**Selecting one of the crystals that contain copper by its density**

This section describes how I searched 9 crystals that contain copper for a density of 9.47 g/cm³ (within 0.20 g/cm³), computing the density for each candidate in turn with LDA in SIESTA.

For all candidates, the mean atomic mass is known beforehand. The values are listed below.

```
candidate            mean atomic mass (u)
LiYCu4 (F-43m)                         58
Ga2Cu (P4/mmm)                         68
Al2Ni2CuPt (P-4m2)                     72
CuBr (zinc blende)                     72
InCu2 (cubic Laves)                    81
Ti3Cu5IrW (Amm2)                       84
Al4Ni2CuAg (P4/mmm)                    50
Cu3Pt (Pmmm)                           96
CaZn3Cu2 (Cmmm)                        61
```

For crystals that contain copper, earlier calculations show that the density mostly rises with the mean atomic mass: a higher mean atomic mass usually comes with a higher density. This guided my choice. For the first candidate, Ti3Cu5IrW, the calculation gives 10.63 g/cm³. To bring the result down, I turned to Al2Ni2CuPt, which has a lower mean atomic mass of 72 u. Its result is 8.13 g/cm³. The last two results, joined by a straight line, point to a mean atomic mass of about 78 u. Among those left, InCu2 is closest, at 81 u. It yields 9.48 g/cm³. With this result, the crystal meets the target value 9.47 g/cm³, and no further candidates were needed.